## Finding a crystal with a given maximum atomic spin moment among sheets that contain tellurium

Using VASP 6.6.1 with PBEsol, the maximum atomic spin moment was computed candidate by candidate to find which of 11 sheets that contain tellurium comes to 2.599 μB within 0.100 μB.

The mean nearest-neighbour distance of each candidate, known from earlier calculations, is listed in the following table.

| candidate | mean nearest-neighbour distance (Å) |
|---|---|
| VSbTe3Se | 2.6400 |
| VFeTe2S2 | 2.3681 |
| Ti3WTe6S2 | 2.5518 |
| CrWGe2Te6 | 2.6001 |
| HfVTe2Se2 | 2.6014 |
| CrWPb2Te6 | 2.7620 |
| VPtTe2Se2 | 2.5128 |
| MnPTe3 | 2.5141 |
| CrWSn2Te6 | 2.7388 |
| MnBiSbTe4 | 2.9340 |
| TaCrTe4 | 2.6856 |

Since, for sheets that contain tellurium, a larger mean nearest-neighbour distance has mostly been found together with a larger maximum atomic spin moment, this trend served as a guide for the choice. First in line is VPtTe2Se2, yielding 0.875 μB. Since the value is below the target, the next choice is CrWSn2Te6, whose mean nearest-neighbour distance is larger at 2.7388 Å. The result is 2.925 μB. A linear estimate from the last two results places the target near a mean nearest-neighbour distance of 2.7029 Å, so TaCrTe4, at 2.6856 Å the closest among those left, is calculated next. It yields 2.594 μB. This matches 2.599 μB within the tolerance, and the search ends with this crystal.